**Screening crystals of space group Cm for a given minimum direct gap**

Among 14 crystals of space group Cm, one with a minimum direct gap of 0.91 eV, within 0.08 eV, is sought. Calculations use GLLB-SC in GPAW 26.7.0, for one candidate at a time. The crystal structures had been relaxed with PBE+D3(BJ) before these calculations.

The table below gives the known mean atomic mass of each candidate.

| candidate | mean atomic mass (u) |
|---|---|
| Bi2Sb2Te3S3 | 114.05 |
| Sc2Sb2Te3S3 | 81.24 |
| Cd3HgBr3Cl5 | 79.57 |
| ZrHf3Se7S | 100.96 |
| ScB7N8 | 14.54 |
| Bi2Sb2Te4SeS | 128.29 |
| Sn3SeS5 | 66.16 |
| PtSn2Se4S2 | 90.28 |
| WMo4S10 | 59.22 |
| Mo4Te3SeS4 | 81.15 |
| Sb4Te4SeS | 110.85 |
| As4Se3S3 | 63.28 |
| As4P3Br3 | 63.23 |
| W4TeSe7 | 117.98 |

For crystals of space group Cm, a higher mean atomic mass mostly goes with a smaller minimum direct gap. The search uses this trend to pick candidates.

1. The first candidate is Sc2Sb2Te3S3. Its minimum direct gap comes out at 1.44 eV.
2. Since the result is too high, ZrHf3Se7S comes next. Its mean atomic mass of 100.96 u is higher. The calculation gives 0.91 eV.

This crystal meets the target of 0.91 eV. No more candidates need testing.